The mean nearest-neighbour distance of Hf2Ta3WC6 (Cm) depends on the biaxial strain in the (001) plane. We look for the biaxial strain in the (001) plane at which it equals 2.239 Å, within 0.002 Å. All runs use SevenNet-0 in SevenNet. Only the settings -1, 0, +1 and +2 % are available for the calculations.

We begin at 0 %. The result is 2.228 Å. The value so far is too low. We know that stretching a crystal usually moves its atoms apart. This tells us which side to search. The next setting is +1 %, and it gives 2.238 Å. This lies within the tolerance, so we are done.